We look among 15 crystals of space group Cm for one with a Young's modulus of 110 GPa, within 6 GPa. The Young's modulus is calculated for one candidate at a time, with SevenNet-l3i5 in SevenNet 0.13.0.

Earlier calculations give the mean nearest-neighbour distance of each candidate:

```json
[
  {"candidate": "Ni2PdPtIr4Si8", "mean nearest-neighbour distance (Å)": 2.39},
  {"candidate": "Al2In4As3N3", "mean nearest-neighbour distance (Å)": 2.17},
  {"candidate": "Cu2SnS3", "mean nearest-neighbour distance (Å)": 2.32},
  {"candidate": "Cd4TeSeS2", "mean nearest-neighbour distance (Å)": 2.63},
  {"candidate": "ScAlO3", "mean nearest-neighbour distance (Å)": 1.87},
  {"candidate": "Sn4Se5S3", "mean nearest-neighbour distance (Å)": 2.67},
  {"candidate": "Zn2CdNiO4", "mean nearest-neighbour distance (Å)": 2.03},
  {"candidate": "Rb6AlInO6", "mean nearest-neighbour distance (Å)": 2.29},
  {"candidate": "Mg3Cd2Te3Se2", "mean nearest-neighbour distance (Å)": 2.69},
  {"candidate": "ZnCd5Te3Se3", "mean nearest-neighbour distance (Å)": 2.70},
  {"candidate": "CsRbGa6", "mean nearest-neighbour distance (Å)": 2.88},
  {"candidate": "Hf6Co3NiSi6", "mean nearest-neighbour distance (Å)": 2.45},
  {"candidate": "Ga2In3Sb3As2", "mean nearest-neighbour distance (Å)": 2.65},
  {"candidate": "BaSr2CdFe2O6", "mean nearest-neighbour distance (Å)": 2.20},
  {"candidate": "Sc2AlInN4", "mean nearest-neighbour distance (Å)": 2.17}
]
```

The choice follows a trend from earlier results for crystals of space group Cm: where the mean nearest-neighbour distance is larger, the Young's modulus is mostly lower.

The first candidate is Ga2In3Sb3As2. Its Young's modulus comes out at 46 GPa.

Since this is too low, a crystal with a smaller mean nearest-neighbour distance is taken next: Ni2PdPtIr4Si8, with a mean nearest-neighbour distance of 2.39 Å, which gives 106 GPa.

This crystal matches the target of 110 GPa. No further candidates are needed.